## Search over pressure for a target volume per atom of SnSe2 (CdI2 type)

The target was a volume per atom of 23.982 Å³, within 0.200 Å³, for SnSe2 (CdI2 type), to be reached by choosing the pressure. The calculations were done with PET-OMat-S+D3(BJ) in UPET. No runs were possible at settings other than 0, 2, 4, 6 and 8 GPa.

At 8 GPa, the first result was 21.864 Å³. The last value was too low. The next setting, 4 GPa, was taken from the side indicated by the fact that pressure lowers the volume per atom, and the run gave 23.138 Å³. The straight line through the two latest points met the target at about 1.4 GPa. At 2 GPa, the nearest available setting, the result was 23.979 Å³. Since this lay within the tolerance, the search was complete.